## Finding the biaxial strain in the (001) plane that gives LaTiO3 (cubic perovskite) the wanted volume per atom

I want to find the biaxial strain in the (001) plane at which the volume per atom of LaTiO3 (cubic perovskite) reaches 12.09 Å³, within 0.04 Å³, using PBEsol calculations in Quantum ESPRESSO. I can only run the calculations at -2.4, -1.2, 0, +1.2 and +2.4 %.

I started at 0 % and got 11.94 Å³. Result is too low. From physics, stretching a crystal usually gives it more volume. Next I ran +1.2 %, and it gave 12.11 Å³. This is within tolerance, so the search ends after two runs. Exactly 12.09 Å³ would come at about +1.06 %, interpolating between runs.